## Finding the biaxial strain in the (001) plane at which MgZnTe2 (P-4m2) reaches a target mean nearest-neighbour distance

The question: at which biaxial strain in the (001) plane does the mean nearest-neighbour distance of MgZnTe2 (P-4m2) reach 2.6635 Å, within 0.0010 Å? We answer it with MACE-MPA-0+D3(BJ) calculations in MACE. The available settings are -4.5, -3, -1.5 and 0 %. No other values can be run.

The search begins at 0 %, where the value is 2.6923 Å. The current result is too high. We know that stretching a crystal usually moves its atoms apart. So we move to -1.5 %. The result there is 2.6830 Å. Draw a straight line through the last two points. It hits the target near -4.6 %. The next run is at -4.5 % and gives 2.6628 Å. This meets the target of 2.6635 Å. The search took three runs.